# Screening crystals that contain niobium by density of states near the Fermi level

The runs below search 8 crystals that contain niobium for one with a density of states near the Fermi level of 1.3 states/eV per atom, within 0.1 states/eV per atom. Candidates are taken in turn, and each is calculated with PBEsol in VASP 6.6.1. For each candidate, the mean nearest-neighbour distance is already available from earlier calculations and is collected in the table that follows.

```
candidate         mean nearest-neighbour distance (Å)
Nb2WCN2 (P-6m2)                                2.1826
Nb2CrFe (P4/mmm)                               2.6291
TiNbIr4 (F-43m)                                2.6942
NbCoNiRu (Pmmm)                                2.6049
NbWCN (Pmma)                                   2.1497
NbMnC (I-4m2)                                  1.9936
Ta2Nb4C3 (C2/m)                                2.1778
KNb2AlO6 (I-42m)                               2.0159
```

For crystals that contain niobium, earlier results show that the mean nearest-neighbour distance and the density of states near the Fermi level mostly rise together, with a larger mean nearest-neighbour distance usually meaning a higher density of states near the Fermi level. This pattern guided which candidates were tried. Calculating Nb2WCN2 first yields a density of states near the Fermi level of 0.3 states/eV per atom. Being below the target, this calls for a larger mean nearest-neighbour distance. The next candidate is therefore TiNbIr4, whose mean nearest-neighbour distance of 2.6942 Å leads to 1.3 states/eV per atom. With this the search ended, since this crystal meets the target of 1.3 states/eV per atom, after two runs in total.